# Finding the biaxial strain in the (0001) plane that gives CoCuAg (P3m1) the wanted density

We look for the biaxial strain in the (0001) plane at which CoCuAg (P3m1) has a density of 9.49 g/cm³, within 0.03 g/cm³, and run EAM calculations in LAMMPS 22 Jul 2025 to find it. Only -4.5, -3, -1.5 and 0 % are available as settings for the runs.

We start at 0 % and get 9.31 g/cm³.

So far the result is too low. We know that stretching a crystal usually lowers its density, so the next run uses -1.5 % and gives 9.48 g/cm³. This lies within the tolerance, so the search stops here after two runs.